## The mean nearest-neighbour distance of crystals of space group R-3m and the search for a target value

This search looked for a crystal among 10 crystals of space group R-3m with a mean nearest-neighbour distance of 2.121 Å, within 0.030 Å. The mean nearest-neighbour distance was computed one candidate at a time, with optB88-vdW in VASP. The following table lists the candidates with their mean atomic mass, which did not need to be calculated.

| candidate | mean atomic mass (u) |
|---|---|
| Ag5Pt3 | 140.57 |
| ZrSe2 | 83.06 |
| Bi2S3 | 102.83 |
| Au5Pt3 | 196.26 |
| Hf4TiN5 | 83.19 |
| Zn2N | 48.26 |
| Hf2CO | 96.25 |
| AlSiTe | 60.89 |
| GaAlN2 | 31.18 |
| Cu5Pt3 | 112.87 |

Earlier results showed a trend for crystals of space group R-3m: those with a higher mean atomic mass mostly had a larger mean nearest-neighbour distance. This guided which candidate was tried.

The first calculation was for Hf2CO, and the result was 2.274 Å.

The value was too high. The next candidate therefore had a lower mean atomic mass: ZrSe2, with 83.06 u, which gave 2.707 Å.

With ZrSe2, the value moved away from the target instead of toward it. This showed that the mean atomic mass alone did not decide the result, and the search was continued. Because the result was too high, the search turned to a lower mean atomic mass. GaAlN2, with a mean atomic mass of 31.18 u, gave 2.066 Å.

A linear estimate based on the last two results gave a mean atomic mass of about 35.63 u. The closest remaining candidate, Zn2N at 48.26 u, gave 2.138 Å.

This matched the target of 2.121 Å, and the search was stopped.